### Among crystals that contain niobium, one crystal with the wanted mean nearest-neighbour distance

The task is to find, among 11 crystals that contain niobium, one whose mean nearest-neighbour distance equals 2.21 Å to within 0.03 Å. Candidates are calculated one after another with r2SCAN, using VASP.

The candidates are listed below together with their mean atomic mass, which is known beforehand.

```
candidate	structure	mean atomic mass (u)
LaNbSe4	C2/c	91
Nb2GaInO8	P2	42
Ta2Nb2CN3	P4/mmm	75
La3Y3Nb2O14	C2	50
Nb6CN2	P-31m	66
Rb2KNb3O9	P3m1	42
Zr2NbVO8	I-4	38
NbW4MoSi8Ge4	Amm2	80
NbAg5Sn2	Pmm2	109
Ta3Nb4VN8	Cm	67
TiNb2CoCu6	P4mm	67
```

For crystals that contain niobium, earlier work suggests a general tendency: where the mean atomic mass is higher, the mean nearest-neighbour distance is mostly larger as well. The search makes use of this.

1. Beginning with NbAg5Sn2, the mean nearest-neighbour distance is found to be 2.87 Å.
2. The last result lies above the target, which points to a crystal with a lower mean atomic mass. Nb6CN2, at 66 u, produces 2.17 Å.
3. The result falls short of the target, and the search turns to a higher mean atomic mass. The choice is Ta3Nb4VN8, at 67 u, which yields 2.19 Å.

With this value close to 2.21 Å, the search has found its crystal after three runs.